Here it is shown how the biaxial strain in the (010) plane can be found at which the density of HfSnPb2O6 (Pmm2) equals 9.42 g/cm³ to within 0.02 g/cm³. Each run is a calculation with PET-OMat-S in UPET. It should be kept in mind that runs are possible at -2, -1, 0, +1 and +2 % and at no other settings.

To begin with, a calculation is made at 0 %. It gives 9.30 g/cm³. A value that is too low has been obtained. As stretching a crystal usually lowers its density, the next run is made at -1 %. This run yields 9.42 g/cm³. With 9.42 g/cm³ at -1 %, the target of 9.42 g/cm³ is met, after two runs in total.